We are given 11 crystals that contain cadmium. We look for one whose density equals 5.00 g/cm³ to within 0.07 g/cm³. Each candidate is calculated separately with r2SCAN in the unnamed plane-wave code.

For all candidates, the mean atomic mass is known in advance. The values are as follows.

```json
[
  {"candidate": "GaCdBiTe (R3m)", "mean atomic mass (u)": 129.7},
  {"candidate": "MgCdPb2P4 (I-4)", "mean atomic mass (u)": 84.4},
  {"candidate": "LaCdIr (P-62m)", "mean atomic mass (u)": 147.8},
  {"candidate": "CdAg2SnSe4 (I-42m)", "mean atomic mass (u)": 95.3},
  {"candidate": "Cd4S3O (Pm-3m)", "mean atomic mass (u)": 70.2},
  {"candidate": "ZnCdSeS (Pmm2)", "mean atomic mass (u)": 72.2},
  {"candidate": "GaCdCuS3 (Cm)", "mean atomic mass (u)": 57.0},
  {"candidate": "Zn3Cd8HgSe10S2 (P1)", "mean atomic mass (u)": 89.6},
  {"candidate": "Zn2CdHgTe4 (R3m)", "mean atomic mass (u)": 119.3},
  {"candidate": "SrCaCd4P4 (C2/m)", "mean atomic mass (u)": 70.1},
  {"candidate": "CaCdSi2O6 (C2/c)", "mean atomic mass (u)": 30.5}
]
```

Earlier results for crystals that contain cadmium show a trend. Those with a higher mean atomic mass mostly have a higher density. We use this to guide the choice.

First we take Cd4S3O. Its density is 6.27 g/cm³.

Too high. Next comes CaCdSi2O6, with a lower mean atomic mass of 30.5 u. It yields 4.15 g/cm³.

A straight line through the last two results puts the target at a mean atomic mass of about 46.4 u. Of the remaining crystals, GaCdCuS3 comes nearest, with 57.0 u. It gives 4.58 g/cm³.

Too low. Next comes SrCaCd4P4, with a higher mean atomic mass of 70.1 u. It yields 5.01 g/cm³.

That is close enough to 5.00 g/cm³. This crystal is our answer.